Search for the biaxial strain in the (010) plane that brings the density of HfGe2N4 (Pm) to 6.1 g/cm³, within 0.1 g/cm³, using PET-OMAD-S calculations in UPET 0.3.1. We are restricted to 0, +1.5, +3 and +4.5 %. Any other setting cannot be run.

Starting at 0 % gives 6.6 g/cm³. As the value is too high and stretching a crystal usually lowers its density, the search moves to +1.5 %. This gives 6.4 g/cm³. Moving on in the same direction to +4.5 %, since the last step fell short, gives 6.1 g/cm³. This is close enough to 6.1 g/cm³, so the search ends here, after three runs.